We want the density of Fe2NiPd (P3m1) to be 9.532 g/cm³, give or take 0.050 g/cm³. The setting we change is the pressure. Each run is an EAM calculation in LAMMPS 22 Jul 2025. The calculations can be done at 0, 5, 10 and 15 GPa. No other settings are available.

First run: at 0 GPa, we get 9.185 g/cm³.

With the value too low, we look to what we know: pressure raises the density. This points to 5 GPa, which gives 9.522 g/cm³.

Good, that is within the tolerance. No more runs are needed.